# Finding a crystal with the wanted ionisation energy among sheets that contain lead

Using HSE06@PBE in GPAW 26.7.0, I went through 10 sheets that contain lead one at a time to find one with an ionisation energy of 6.55 eV, allowing 0.10 eV. Before these runs, the structures had already been relaxed with PBE.

The band gap of each candidate was already known from earlier calculations:

| candidate | band gap (eV) |
|---|---|
| PbBr2 | 3.562 |
| PbO2 | 2.299 |
| PbSe | 1.717 |
| Sn2Pb2S3O | 2.470 |
| Pb2SO | 2.175 |
| CdSn2PbCl8 | 3.640 |
| PbF2 | 4.774 |
| SnPbO2 | 3.308 |
| SnPbCl4 | 3.347 |
| Pb4SO3 | 2.587 |

Among sheets that contain lead, earlier results showed band gap and ionisation energy mostly rising together: a larger band gap usually meant a higher ionisation energy. This guided the choice. First I calculated PbO2. Its ionisation energy was 9.33 eV. Too high, so I moved to a smaller band gap and tried PbSe, whose band gap is 1.717 eV. The result was 4.81 eV. The last two points, on a straight line, pointed to a band gap of about 1.941 eV. Among the remaining crystals, Pb2SO with 2.175 eV was closest. It gave 4.94 eV. After three runs, I stopped the search with nothing found. The target was 6.55 eV. The results and the search rule put the wanted band gap between 2.175 eV and 2.299 eV, and no candidate left untried had a band gap there. The nearest we got was Pb2SO, with 4.94 eV.